**A search of crystals of space group Cm for a given Young's modulus**

Goal: a Young's modulus of 42.4 GPa, within 7.0 GPa, among 11 crystals of space group Cm. Candidates are run singly with SevenNet-0 in SevenNet 0.13.0. The candidates and their mean nearest-neighbour distances, from earlier calculations:

| candidate | mean nearest-neighbour distance (Å) |
|---|---|
| Al2In3BAs6 | 2.3997 |
| Ge11C | 2.3251 |
| Al2Ga3Sb4As | 2.6170 |
| TiSiN2O | 1.7330 |
| Sc3NiBC3 | 1.8844 |
| AlGa9In2N12 | 1.9648 |
| Al6Ga2SbP7 | 2.3871 |
| CrCo10W | 2.4577 |
| Sc3Al2InN6 | 2.1419 |
| Al5Cu3AgAu | 2.5041 |
| Hg5Se2S3 | 2.6214 |

Earlier results for crystals of space group Cm show that those with a larger mean nearest-neighbour distance mostly have a lower Young's modulus. This guides the choice of the next candidate. First run: TiSiN2O, giving 150.8 GPa. To bring the value down, Sc3Al2InN6 (mean nearest-neighbour distance 2.1419 Å, so larger) is tried: 283.3 GPa. Sc3Al2InN6 shifted the value the wrong way. Mean nearest-neighbour distance does not account for everything here. To bring the value down, Hg5Se2S3 (mean nearest-neighbour distance 2.6214 Å, so larger) is tried: 30.6 GPa. Linear estimate: mean nearest-neighbour distance near 2.5990 Å. The nearest remaining candidate, Al2Ga3Sb4As at 2.6170 Å, gives 48.2 GPa. This is close enough to 42.4 GPa. The crystal sought has been found after four runs.